Among 11 crystals of four elements, one with a volume per atom of 15.117 Å³, within 0.400 Å³, is sought. The volume per atom is calculated for one candidate at a time at the PBEsol level with SIESTA.

The candidates are listed below together with their known mean atomic masses.

```
candidate    structure  mean atomic mass (u)
MgScTlAg         F-43m                 95.38
RbTiCuN2         P-4m2                 44.98
Ti3TaSi2Ge2       Pmmm                 65.75
SrFeSnBi        I4/mmm                117.79
TiNb2SiC4         P3m1                 38.73
MnNiPdPt          Pmmm                103.78
LiAgB2Te4          I-4                 80.85
ZrNbCN          P4/mmm                 52.54
NbAg2AuO4        P-6m2                 71.20
Ca2SnPbO6       P4/mmm                 50.21
TiNbAlC          P-3m1                 44.94
```

Candidates are selected on the basis that, for crystals of four elements, earlier results mostly link a higher mean atomic mass with a larger volume per atom.

For SrFeSnBi, chosen as the starting candidate, the volume per atom is found to be 26.627 Å³.

The result lies above the target, and the next candidate is therefore ZrNbCN, whose mean atomic mass is lower at 52.54 u. A value of 11.492 Å³ is obtained.

Linear estimation based on the last two results indicates a mean atomic mass of roughly 68.17 u. The candidate nearest to this, Ti3TaSi2Ge2 at 65.75 u, results in 15.290 Å³.

The target of 15.117 Å³ is met by Ti3TaSi2Ge2, for which 15.290 Å³ is obtained after three runs.